**Strain along [001] under uniaxial stress required for a given transverse strain of Cs2SnI4Br2 (Imm2)**

Calculations with PBE in VASP 6.6.1 are used to find the strain along [001] under uniaxial stress that brings the transverse strain of Cs2SnI4Br2 (Imm2) to 0.44 % within 0.04 %. Calculations are available only at the following settings: -1.6, -0.8, +0.8 and +1.6 %.

The starting point is +1.6 %. The result there is -0.45 %. The value so far is too low. Since a crystal that is stretched in one direction usually shrinks across it, the next run uses +0.8 %, which gives -0.22 %. Drawing a straight line through the two most recent results gives an estimate of about -1.50 %. At -1.6 %, the nearest setting available, the value is 0.44 %. This meets the tolerance, and the search is complete after three runs.

A summary of the runs, arranged in the order in which they were made, is given in the following table.

```
strain (%)  transverse strain (%)
1.6                         -0.45
0.8                         -0.22
-1.6                         0.44
```